Adjustment of the density of TaC (rock salt) by variation of the biaxial strain in the (001) plane

The question is at which biaxial strain in the (001) plane the density of TaC (rock salt) reaches 14.99 g/cm³, within 0.03 g/cm³. It is answered by LDA calculations in VASP. The runs are restricted to -0.8, 0, +0.8 and +1.6 %.

The first run is made at 0 %, and 14.80 g/cm³ is obtained.
Because stretching a crystal usually lowers its density, a value that is too low indicates on which side the next setting should lie. The setting -0.8 % was taken and yielded 14.98 g/cm³.
Since the tolerance is satisfied, the search stops at this point, after two runs.